The question is which of 12 crystals that contain tin has a band gap of 0.53 eV, within 0.08 eV. The band gap is calculated with HSE06 in VASP 6.6.1, one candidate at a time. All calculations start from structures already relaxed with r2SCAN+rVV10. Each candidate's mean atomic mass is already available and listed here.

| candidate | mean atomic mass (u) |
|---|---|
| SnS (Cmc2_1) | 75.38 |
| SnTe (Cmc2_1) | 123.16 |
| Sn2SeS (Pmc2_1) | 87.11 |
| Sn8Se5S3 (P1) | 90.04 |
| Sc6Sn3Te11Se (Cm) | 100.40 |
| GeSnO3 (R-3) | 47.87 |
| SnPbTeSe (Pm) | 133.12 |
| GeSnSeS (Pc) | 75.59 |
| SnPbO2 (Pma2) | 89.48 |
| Sn8Te5S3 (Cm) | 105.24 |
| CdSnTeSe (Pm) | 109.42 |
| SnSe (Cmc2_1) | 98.84 |

Earlier results for crystals that contain tin show that those with a higher mean atomic mass mostly have a smaller band gap, which helps guide the choice.

1. First up is Sc6Sn3Te11Se, which gives 0.80 eV.
2. That is too high, so a crystal with a higher mean atomic mass comes next: Sn8Te5S3, whose mean atomic mass is 105.24 u. It gives 0.80 eV.
3. Since the result is above the target, I picked SnTe, with a higher mean atomic mass of 123.16 u, and got 0.54 eV.

With that, the search is over, since this crystal meets the target within tolerance.